### Adjustment of pressure to meet a band gap specification for LiCuS (half-Heusler)

This memo reports a search for the pressure at which LiCuS (half-Heusler) has a band gap of 2.041 eV, to within 0.020 eV. All runs use PBEsol+U in the unnamed code. Runs are available only at 0, 4, 8 and 12 GPa.

The first run, at 0 GPa, gives 1.610 eV. The first run used the setting at one end of the range, and its value came out too low. Only settings on one side remain, so 8 GPa is next. It gives 1.918 eV.

A straight line through the last two runs reaches the target at about 11.2 GPa. The nearest available setting is 12 GPa, which gives 2.046 eV. Since this is within tolerance, the search ends after three runs.